**Step by step: choosing the biaxial strain in the (10-10) plane for a wanted mean nearest-neighbour distance in MgZn3O4 (P3m1)**

We searched for the biaxial strain in the (10-10) plane at which MgZn3O4 (P3m1) had a mean nearest-neighbour distance of 1.990 Å, allowing a deviation of 0.001 Å. All runs used PBE in VASP. We could only run calculations at -2.25, -1.5, -0.75 and 0 %, so we limited the search to these settings.

We began with a run at 0 %, which gave 1.999 Å. We were too high at this stage. Since stretching a crystal usually moves its atoms apart, we moved to -1.5 %, on the side that should correct this. That run gave 1.990 Å. The value lay within the tolerance, and the search was complete after two runs.